Sn2SeS (Amm2): pressure required for a target lattice parameter b

The pressure is sought at which Sn2SeS (Amm2) has a lattice parameter b of 4.191 Å, within 0.003 Å, using calculations with rVV10 in the unnamed plane-wave code. Runs could be performed at 0, 0.5, 1 and 2 GPa and at no other settings.

The initial run at 0.5 GPa yields 4.229 Å. Since pressure usually shortens the lattice parameters and the present value is too high, 2 GPa is the natural next setting. It yields 4.191 Å. This lies within the tolerance, and the search ends after two runs.